Among 11 films with (11-20) faces that contain antimony, we look for one whose ionisation energy lies within 0.020 eV of 4.758 eV. The calculations use GPAW at the PBE level, one candidate at a time.

Earlier calculations give the following values of mean nearest-neighbour distance for the candidates.

```
candidate,crystal structure,film,mean nearest-neighbour distance (Å)
AlGa3SbAs3(11-20),P3m1,4.1 Å,2.462
AlInSbAs(11-20),R3m,6.6 Å,2.569
GaIn2Sb2As(11-20),P3m1,9.0 Å,2.666
GaIn2SbAs2(11-20),P3m1,4.4 Å,2.575
Ga2SbAs(11-20),P3m1,6.3 Å,2.530
GaAlSb2(11-20),R3m,6.6 Å,2.684
AlInSbP(11-20),R3m,6.5 Å,2.487
AlGa2SbAs2(11-20),P3m1,6.3 Å,2.518
InAlSb2(11-20),P3m1,9.1 Å,2.720
AlIn2SbAs2(11-20),P3m1,8.7 Å,2.601
GaInSb2(11-20),R3m,6.8 Å,2.731
```

The choice of candidate is guided by earlier results for films with (11-20) faces that contain antimony: in these, the mean nearest-neighbour distance and ionisation energy mostly move in opposite directions, so a larger mean nearest-neighbour distance points to a lower ionisation energy.

First, AlGa3SbAs3(11-20) is calculated, giving 5.428 eV. Since the value is too high, GaInSb2(11-20) is tried next because of its larger mean nearest-neighbour distance of 2.731 Å. Its result is 4.626 eV. A linear estimate from the last two results suggests a mean nearest-neighbour distance of roughly 2.687 Å. The nearest remaining candidate is GaAlSb2(11-20), at 2.684 Å, which yields 4.761 eV. As this falls within the tolerance, the search ends with this crystal after three runs.